This search looks through 12 crystals that contain zinc for a volume per atom of 19.1 Å³, within 0.5 Å³. I ran PBEsol calculations in VASP 6.6.1 for one candidate after another.

For every candidate, the mean atomic mass was known beforehand. It is listed below.

```json
[
  {"candidate": "Cu2ZnSnS4 (P-42m)", "mean atomic mass (u)": 54.9},
  {"candidate": "MnZnTe2 (Cm)", "mean atomic mass (u)": 93.9},
  {"candidate": "SrCa3Zn2N4 (Amm2)", "mean atomic mass (u)": 39.5},
  {"candidate": "Li3ZnCo2O6 (C2/m)", "mean atomic mass (u)": 25.0},
  {"candidate": "VZn2Ge (P4/mmm)", "mean atomic mass (u)": 63.6},
  {"candidate": "ZnSiBi2O6 (R3)", "mean atomic mass (u)": 60.7},
  {"candidate": "ZnAl2SnO6 (P-6m2)", "mean atomic mass (u)": 33.4},
  {"candidate": "Zn3Be2O5 (Imm2)", "mean atomic mass (u)": 29.4},
  {"candidate": "MgZnS2 (P3m1)", "mean atomic mass (u)": 38.5},
  {"candidate": "Zn4Ni3Cu (I4/mmm)", "mean atomic mass (u)": 62.6},
  {"candidate": "Mg2ZnO3 (P3m1)", "mean atomic mass (u)": 27.0},
  {"candidate": "ZnO2 (Pa-3)", "mean atomic mass (u)": 32.5}
]
```

For crystals that contain zinc, earlier results show that a higher mean atomic mass mostly goes with a larger volume per atom, and I choose the next candidate on that basis.

My first calculation was for Mg2ZnO3. It gave 11.9 Å³.

Since the value falls short of the target, I took Cu2ZnSnS4, whose mean atomic mass is higher at 54.9 u. The result was 19.4 Å³.

With this result inside the tolerance, I have found the crystal, after two runs.